In this part I wanted to find out at which biaxial strain in the (10-10) plane the volume per atom of HfSiGe4N8 (R3m) reaches 10.47 Å³, within 0.02 Å³. To answer this I ran calculations with r2SCAN in VASP. Runs were possible only at -1.6, -0.8, 0, +0.8 and +1.6 %, so I had to choose from these values.

At 0 %, where I began, the value came out as 10.26 Å³. Because stretching a crystal usually gives it more volume, and my value was too low, I tried +1.6 % next and obtained 10.47 Å³. Because this result is within the tolerance of the target, I did not need any further runs.